Tuning the minimum direct gap of MgS2 (R-3m) by thickness of a film with (11-20) faces

Task: find the thickness of a film with (11-20) faces at which MgS2 (R-3m) has a minimum direct gap of 1.271 eV (tolerance 0.020 eV). Method: PBEsol, in VASP. Runs can be made only at 3.9, 5.9, 7.9 and 9.8 Å.

First run, at 5.9 Å: 1.402 eV.

The value is too high. One run does not give the direction, so a second run follows at 9.8 Å: 1.268 eV.

The result lies within the tolerance around the target 1.271 eV. The search stops after two runs.